# Which biaxial strain in the (110) plane brings Sr2HfRuO6 (P4/mmm) to the wanted maximum atomic spin moment

To find the biaxial strain in the (110) plane at which the maximum atomic spin moment of Sr2HfRuO6 (P4/mmm) comes to 1.354 μB (within 0.010 μB), I did a series of PBE calculations with VASP. Only -3, -1.5, 0, +1.5 and +3 % are available as settings for these runs.

The run at +1.5 % came first, with 1.399 μB.

The value was above the target, so I added a run at 0 % to see the direction. That gave 1.393 μB.

Since the last step moved toward the target without reaching it, I continued to -1.5 % and got 1.359 μB.

Since that falls inside the tolerance, no further runs were needed. In total it took three runs.

The table that follows lists the same runs again, in the order in which they were made.

```
strain (%)  max. spin moment of an atom (μB)
1.5                                    1.399
0                                      1.393
-1.5                                   1.359
```